The task is to find, among 17 crystals of three elements, one with a band gap of 7.3 eV ± 0.3 eV. Candidates are calculated one after another with r2SCAN0 in the unnamed code. Before these calculations, the crystal structures had been relaxed with PBEsol. Known values of the mean atomic mass for the candidates are as follows.

```
candidate  structure  mean atomic mass (u)
Hf3SnO8        P-4m2                  65.2
Ga3In2As5        R3m                  81.3
ZrTiO4          Pmma                  33.8
Sc2Zr2O7       Fd-3m                  34.9
SrCu2S2       I4/mmm                  55.8
LaSO            Cmce                  62.3
Hf2TiO6         Immm                  55.6
In5As4P          I-4                  90.5
ScPO4            I-4                  23.3
Lu3Sb5O12      I-43m                  66.3
Ce3ZrO8         C2/c                  53.3
ScInN2            Cm                  46.9
AlPO4            I-4                  20.3
TiSiO4          P2_1                  23.3
GaInN2          R-3m                  53.1
SiGeO4          P2_1                  27.5
LaAlO3          R-3c                  42.8
```

The choice of candidates is guided by a trend seen in earlier results for crystals of three elements: where the mean atomic mass is higher, the band gap is mostly smaller. GaInN2 is calculated first, and its band gap is 2.8 eV. The result lies below the target, which points to a lower mean atomic mass. The next candidate is ScPO4, with 23.3 u, and it gives 7.8 eV. From the last two points, a straight line suggests a mean atomic mass of about 26.3 u. Among those left, SiGeO4 is closest at 27.5 u. Its result is 7.5 eV. SiGeO4 meets the target of 7.3 eV with 7.5 eV, after three runs.